## Screening crystals of space group P1 for a target Debye temperature

Among 12 crystals of space group P1, a crystal with a Debye temperature of 197 K, within 8 K, was sought. Candidates were calculated one after another with PET-MAD-S 1.6 in UPET. Earlier calculations had provided the mean nearest-neighbour distance for every candidate. These values are given in the following table.

```
candidate,mean nearest-neighbour distance (Å)
Hg2GeSnSb3P,2.5530
Zn2Si2SbAsP2,2.3444
CdAg2SnSe2S2,2.4683
Cu3SbS4,2.2904
CdCu2SnSe2S2,2.3756
Zn2Sn2SbAsP2,2.4619
AlIn5SbAs3PN,2.3698
Cd12TeSeS10,2.5581
Zn2Pb2SbAsP2,2.4803
Al4B2P5N,1.9429
Zn2Ge2SbAsP2,2.4000
In10SbAs6P3,2.6041
```

Earlier results for crystals of space group P1 showed that those with a larger mean nearest-neighbour distance mostly had a lower Debye temperature, and this guided the choice of candidates.

The search began with Zn2Ge2SbAsP2, which gave 331 K. Since the result was too high, the next candidate was chosen with a larger mean nearest-neighbour distance. This was Cd12TeSeS10 (2.5581 Å), which gave 200 K. With 200 K, Cd12TeSeS10 met the target, and the search ended after two runs.